In this section I look among 14 crystals that contain silicon for one whose mean nearest-neighbour distance is 2.462 Å, to within 0.030 Å. Each candidate was calculated in turn with r2SCAN, using VASP 6.6.1. To guide the search, I use the mean atomic mass, which is known for all candidates and given below.

| candidate | structure | mean atomic mass (u) |
|---|---|---|
| MgSiGeSnN4 | Cm | 37.5 |
| Si5Sn2C | Cmm2 | 48.7 |
| HfWSiC | R3m | 100.6 |
| Pd6Si2Ge | P-6 | 85.3 |
| Si5PbC6 | P31m | 35.0 |
| SiGe2Sn | R3m | 73.0 |
| HfSi5N8 | R-3m | 30.8 |
| ZnSiP2 | I-42d | 38.9 |
| Ni3Pd2RuSi3 | Amm2 | 63.8 |
| Zr2HfTiSi4 | Pm | 65.1 |
| Si6SnC5 | P31m | 28.9 |
| Ni6IrRuSi6Ge2 | R3 | 60.0 |
| Si2GeSnC | Cm | 51.9 |
| TiNiSiGe | Pmn2_1 | 51.8 |

For crystals that contain silicon, previous results indicate that the mean nearest-neighbour distance is mostly larger when the mean atomic mass is higher. This tells me which candidate to take next.

The first candidate is TiNiSiGe, with a mean nearest-neighbour distance of 2.415 Å. The result is below the target. Moving to a higher mean atomic mass, I took Si2GeSnC, at 51.9 u, which gives 2.097 Å. The result for Si2GeSnC moved away from the target, contrary to the rule of thumb, so the mean atomic mass is evidently not all that matters. I continue the search nonetheless. Since the value falls short of the target, the next candidate should have a higher mean atomic mass. I chose Pd6Si2Ge (85.3 u) and obtained 2.483 Å. That matches the target of 2.462 Å, and the search among the crystals is complete.